# Searching among crystals of space group P3m1 for a wanted Debye temperature

Here we search 14 crystals of space group P3m1 for one with a Debye temperature of 661 K, with a tolerance of 20 K. Each step is a PET-OMAD-S calculation in UPET for a single candidate.

The following table collects the volume per atom of each candidate from earlier calculations.

| candidate | volume per atom (Å³) |
|---|---|
| Y2AlInN4 | 15.39 |
| Pd4Te5Se3 | 21.97 |
| Si5C | 16.51 |
| SnPbSeS | 26.56 |
| AlGa2N3 | 11.08 |
| Mg3Te2Se | 30.81 |
| In6Sb2AsP3 | 28.75 |
| AlAgS2 | 17.87 |
| MgZnCdSe3 | 25.51 |
| LuYGaN3 | 12.13 |
| MgGeN2 | 11.99 |
| Al2InN3 | 12.08 |
| Si2Ge3Sn | 23.50 |
| Al3SbAsP | 23.92 |

Earlier results tell us something helpful about crystals of space group P3m1: those with a larger volume per atom mostly have a lower Debye temperature. We let this guide the search.

First up is Pd4Te5Se3, for which we obtain 204 K. The result is below the target. Following the rule of thumb, we move to a smaller volume per atom and choose MgGeN2 (11.99 Å³), which gives 563 K. Since the value falls short, we look for a smaller volume per atom. AlGa2N3 has 11.08 Å³, and its result is 664 K. This lies within the tolerance, so the search ends with this crystal.